## Target volume per atom for AlGa5As6 (Cm): a scan over biaxial strain in the (001) plane

The target is a volume per atom of 23.074 Å³ for AlGa5As6 (Cm), with a tolerance of 0.030 Å³. The setting varied is the biaxial strain in the (001) plane. Each run uses r2SCAN in VASP. Runs were possible only at the settings -1, -0.5, 0, +0.5 and +1 %.

Run one is at 0 %, with a result of 22.773 Å³.

The value obtained so far is too low. Since stretching a crystal usually gives it more volume, the search moves to +1 %. This run gives 23.070 Å³.

The result is within the tolerance. No further runs are needed.